**Adjusting strain along [001] under uniaxial stress to reach a target transverse strain for BaNaTiBiO6 (F-43m)**

Which strain along [001] under uniaxial stress gives BaNaTiBiO6 (F-43m) a transverse strain of −0.20 %, within 0.04 %? Each run is a PET-OMAD-S calculation in UPET. Only the settings -2, -1, +1 and +2 % are open for runs.

At −2 % the calculation gives 0.44 %. So far the result is too high. Because a crystal that is stretched in one direction usually shrinks across it, the search moves to +1 %. The result there is −0.21 %. This meets the target within the tolerance, and no further runs are needed. An interpolation between runs gives about +0.95 % for exactly −0.20 %.